Which thickness of a film with (11-20) faces brings the electron affinity of MgZnO2 (R-3m) to 3.32 eV, give or take 0.02 eV? The answer comes from HSE06@PBE calculations in GPAW. All structures were first relaxed with PBEsol, and these relaxed structures were used here. The data set covers 4.5, 6, 7.5 and 9 Å and no intermediate settings.

Starting at 4.5 Å gives a value of 3.73 eV. With the first run at an extreme setting and a result above the target, there is no room to go further out. The search continues with 6 Å and obtains 3.45 eV. The last step went the right way but not far enough, so the next run goes further, to 7.5 Å. It gives 3.43 eV. The change went the right way and fell short, so the search continues to 9 Å, where the result is 3.33 eV. That result is close enough to 3.32 eV, and the search stops after four runs.